Calculations with rev-vdW-DF2 in VASP determine at which strain along [010] under uniaxial stress the transverse strain of Ge8Se7S (Pm) reaches −0.99 % within 0.10 %. Computations were restricted to -2.4, -1.2, +1.2 and +2.4 %.

A first run at +1.2 % gives −0.52 %. Because a crystal that is stretched in one direction usually shrinks across it, a value that is too high calls for +2.4 %. This gives −0.99 %. This lies within tolerance, so the search stops after two runs.